Finding the biaxial strain in the (0001) plane at which AlIn3Cd2O8 (R-3m) reaches a wanted minimum direct gap

Using GPAW 26.7.0 with PBE, we search for the biaxial strain in the (0001) plane at which the minimum direct gap of AlIn3Cd2O8 (R-3m) equals 0.904 eV, allowing 0.010 eV. Runs can be performed at 0, +1.2, +2.4 and +3.6 %, but not at any intermediate setting.

We start at 0 %, which gives 1.087 eV. Starting from an extreme setting, the first result came out too high. This leaves the settings on one side only, and the next run, with +2.4 %, yields 0.905 eV. This is within the tolerance, so the search ends here after two runs.